## Selecting from crystals of space group Cmmm by formation energy

This search goes through 12 crystals of space group Cmmm to find one with a formation energy of -1.3753 eV/atom within 0.1000 eV/atom. The calculations use PBEsol in Quantum ESPRESSO, one crystal at a time.

For each candidate, the mean nearest-neighbour distance is already known from previous calculations. The values are:

```json
[
  {"candidate": "WSO", "mean nearest-neighbour distance (Å)": 2.1180},
  {"candidate": "Ga3Ni5", "mean nearest-neighbour distance (Å)": 2.4354},
  {"candidate": "NbAg", "mean nearest-neighbour distance (Å)": 2.7355},
  {"candidate": "ZrHfN", "mean nearest-neighbour distance (Å)": 2.2269},
  {"candidate": "AgW", "mean nearest-neighbour distance (Å)": 2.6517},
  {"candidate": "NbCrO4", "mean nearest-neighbour distance (Å)": 1.9669},
  {"candidate": "TiSO", "mean nearest-neighbour distance (Å)": 2.0942},
  {"candidate": "TaAsS4", "mean nearest-neighbour distance (Å)": 2.4296},
  {"candidate": "NbMo3", "mean nearest-neighbour distance (Å)": 2.6992},
  {"candidate": "AgPd3", "mean nearest-neighbour distance (Å)": 2.7487},
  {"candidate": "HfNb2VO8", "mean nearest-neighbour distance (Å)": 2.0059},
  {"candidate": "Sc2GaInN4", "mean nearest-neighbour distance (Å)": 2.1865}
]
```

Among crystals of space group Cmmm, a larger mean nearest-neighbour distance has mostly gone together with a higher formation energy in earlier results. The search uses this as a guide.

For AgPd3, the first crystal calculated, the result is -0.0242 eV/atom. Since the value is too high, the next candidate is TaAsS4, with a smaller mean nearest-neighbour distance of 2.4296 Å. Its result is -0.4518 eV/atom. This is too high, so a crystal with a smaller mean nearest-neighbour distance is next: ZrHfN, whose mean nearest-neighbour distance is 2.2269 Å. It gives -1.3971 eV/atom. The search is complete after three runs, with this crystal as the result.